We look for the crystal among 11 crystals that contain scandium whose volume per atom is 12.129 Å³, within 0.600 Å³, and calculate the volume per atom of one candidate at a time with LDA in CP2K. The following table gives the known mean atomic mass of all candidates.

```
candidate    structure  mean atomic mass (u)
ScGa2InN4        P-42m                  44.4
Sc2Al2GaN5         R3m                  28.4
ScAlO3        P6_3/mmc                  24.0
ScNi6C2S2           Pm                  44.1
ScGaInN3            Cm                  45.3
ScGaGe2Te5        P3m1                  99.8
Sc2AlInN4         Cmmm                  36.0
Sc2Al2InN5        C2/m                  32.9
Sc2GeTe2Se2        R3m                  82.2
Sc2Te2Se           R3m                  84.8
Sc5InN6           C2/m                  35.3
```

Earlier results for crystals that contain scandium show that those with a higher mean atomic mass mostly have a larger volume per atom, and this guides the choice of the next candidate. First in line is Sc2Te2Se, with a calculated volume per atom of 26.381 Å³. The value lies above the target, and Sc2Al2InN5, with a lower mean atomic mass of 32.9 u, comes next. The calculation yields 10.106 Å³. The linear estimate from the two latest results points to a mean atomic mass near 39.4 u. The closest remaining candidate is Sc2AlInN4, at 36.0 u, which yields 10.594 Å³. Too low, so we pick a crystal with a higher mean atomic mass. The choice is ScNi6C2S2, at 44.1 u, which gives 12.170 Å³. This crystal fits the target of 12.129 Å³, and the search concludes after four runs in total.